Using GPAW at the PBEsol level, we searched for the pressure giving K2Te (antifluorite) a lattice parameter a of 7.54 Å, within 0.03 Å. Calculations can only be run at the following settings: 0, 1.5, 3 and 4.5 GPa.

At 0 GPa the result is 8.07 Å. At this stage the value is too high. Given that pressure usually shortens the lattice parameters, the next setting is 1.5 GPa, at 7.84 Å.

From the last two runs, a linear estimate gives roughly 3.5 GPa. The run at 3 GPa, the closest available, yields 7.68 Å. The last two points, joined by a straight line, meet the target at about 4.3 GPa. We used 4.5 GPa, the nearest setting, which gives 7.55 Å. That is within the tolerance of the target, so the search stops here.